Goal: a mean nearest-neighbour distance of 2.7079 Å (tolerance 0.0001 Å) for HfSe2 (CdI2 type), by adjusting the strain along [1-100] under uniaxial stress. Method: rVV10 in VASP 6.6.1. My runs are restricted to a fixed set of settings, namely -1.6, -0.8, 0, +0.8 and +1.6 %.

Starting point: 0 %, result 2.7074 Å. The last value was too low. Because stretching a crystal usually moves its atoms apart, I chose +1.6 % for the next run, and it gave 2.7079 Å. The result lies within the tolerance of the target, so no further runs are needed.